For HfO2 (P4_2/nmc), the volume per atom depends on the share of Hf replaced by Ti. The aim is to find the setting that gives 10.814 Å³ within a tolerance of 0.050 Å³, and PBEsol calculations in GPAW are used for this. It is assumed that runs are possible at 0, 25, 50, 75 and 100 % and at no other settings.

At 75 %, the calculation yields 10.071 Å³. The value falls short of the target, but one run does not show which way to go. A further run at 100 % is made, and 9.675 Å³ is obtained.

If the last two points are joined by a straight line, the target is met at roughly 28 %. At 25 %, the nearest setting that can be used, the result is 10.786 Å³. The required value, 10.814 Å³, is reproduced within the tolerance, and the search is concluded.